Using Quantum ESPRESSO with PBE, the ionisation energy is calculated for one candidate at a time, to find which of 9 films with (110) faces that contain oxygen has a value of 6.1 eV, within 0.1 eV. The following table shows the mean nearest-neighbour distance of the candidates, which is known from earlier calculations.

```
candidate      crystal structure    film  mean nearest-neighbour distance (Å)
Sc2Si2O7(110)               C2/m  15.4 Å                                 1.72
NaAgO(110)          half-Heusler   6.0 Å                                 2.17
V2Cd2O7(110)                C2/m  16.6 Å                                 1.82
Ga2O3(110)                  C2/m   6.0 Å                                 1.86
SiO2(110)                 rutile   6.0 Å                                 1.71
ZnO(110)             zinc blende   6.5 Å                                 1.93
V2Mn2O7(110)                C2/m  15.3 Å                                 1.80
TiO2(110)                 rutile   9.9 Å                                 1.90
MgO(110)               rock salt  22.5 Å                                 2.10
```

Among films with (110) faces that contain oxygen, the ionisation energy has mostly been found to decrease as the mean nearest-neighbour distance becomes larger in earlier results, so this helped decide which candidate to try next. The first candidate is TiO2(110), and its ionisation energy comes out as 7.4 eV. The result lies above the target, so ZnO(110) is tried next, as its mean nearest-neighbour distance is larger (1.93 Å). It gives 6.0 eV. This is within the tolerance of the target, so this crystal is the one that was looked for.